### Determination of the biaxial strain in the (001) plane at which Ga2TeSe2 (P1) attains a given minimum direct gap

The question to be answered is at which biaxial strain in the (001) plane the minimum direct gap of Ga2TeSe2 (P1) reaches 1.579 eV, within 0.004 eV. It is answered by calculations with r2SCAN in VASP. The settings at which a calculation may be performed are restricted to -2.4, 0, +1.2 and +2.4 %.

At +1.2 %, the calculation yields 1.535 eV. This is too low, and from a single run the direction of the next step cannot be known. A second run is therefore made at 0 %, giving 1.569 eV. Since the last step did not go far enough, -2.4 % is tried next, in the same direction. The result is 1.578 eV. The required value, 1.579 eV, is reproduced within the tolerance, and the search is concluded.

The runs are collected in the following table, in the order in which they were made.

\begin{tabular}{lr}
\hline
strain (\%) & minimum direct gap (eV) \\
\hline
1.2 & 1.535 \\
0 & 1.569 \\
-2.4 & 1.578 \\
\hline
\end{tabular}